To find a crystal with a formation energy of -0.7168 eV/atom, within 0.0900 eV/atom, candidates from a set of 9 crystals of four elements are calculated one by one. The calculations use r2SCAN in the unnamed plane-wave code.

Previous calculations provide the volume per atom of each candidate. They are summarised in the table below.

```
candidate,volume per atom (Å³)
AlIn2SbN4 (I-4),14.9
Mg2ZrTiO6 (P4/mmm),12.4
NaCa2V3O10 (P4/mmm),11.9
Si4GeC3O16 (C2),11.1
TiRuPb2O6 (I4/m),12.2
HfCoNiSi2 (C2/m),13.2
Al2CuAsSe2 (I-4m2),22.0
ZrHf2SiC4 (P3m1),14.6
Al2InAsP2 (P3m1),23.0
```

The choice of candidates is guided by earlier results for crystals of four elements. In these, a larger volume per atom has mostly come with a higher formation energy. For the first candidate, AlIn2SbN4, the calculation gives -0.0963 eV/atom. The last result is too high, so a crystal with a smaller volume per atom is next: Mg2ZrTiO6, whose volume per atom is 12.4 Å³. It gives -2.7136 eV/atom. A linear estimate from the last two results places the target near a volume per atom of 14.3 Å³. The closest remaining candidate is ZrHf2SiC4, at 14.6 Å³. It gives -0.3444 eV/atom. Drawing a straight line through the last two points gives a volume per atom of roughly 14.3 Å³ for the target, and the nearest remaining candidate, HfCoNiSi2 (13.2 Å³), yields -0.7195 eV/atom. The search stops here, since this crystal is the one that was looked for.